Which of 11 crystals of three elements has a shear modulus of 25.5 GPa, within 3.0 GPa? I worked through them one at a time with MACE-MPA-0 calculations in MACE 0.3.16.

I collected the volume per atom of the candidates from earlier calculations in this table:

\begin{tabular}{lr}
\hline
candidate & volume per atom (Å³) \\
\hline
MnFe2Ni9 (P-3m1) & 11.24 \\
ScSbO4 (I4\_1/amd) & 13.41 \\
LaNi3B2 (P6/mmm) & 12.04 \\
GaAlSb2 (P-4m2) & 29.84 \\
Fe3Co2Pt (P-3m1) & 12.61 \\
Fe2Ni9Pt (Cmmm) & 11.53 \\
ZnAlCo (half-Heusler) & 15.03 \\
InPt2Ir (P4/mmm) & 16.25 \\
CoPtSi2 (P2\_1) & 12.65 \\
Al7CoW4 (Imm2) & 14.58 \\
Ga5As4P (R3m) & 23.05 \\
\hline
\end{tabular}

Among crystals of three elements, a larger volume per atom has mostly gone with a lower shear modulus in earlier results. I relied on that when picking candidates. The first candidate is InPt2Ir, and its shear modulus comes out as 71.0 GPa. With the value too high, the next candidate is Ga5As4P, with a larger volume per atom (23.05 Å³). It yields 36.5 GPa. Since the value is too high, the next choice is GaAlSb2, whose volume per atom is larger at 29.84 Å³. The result is 25.8 GPa. So this is the crystal I was looking for.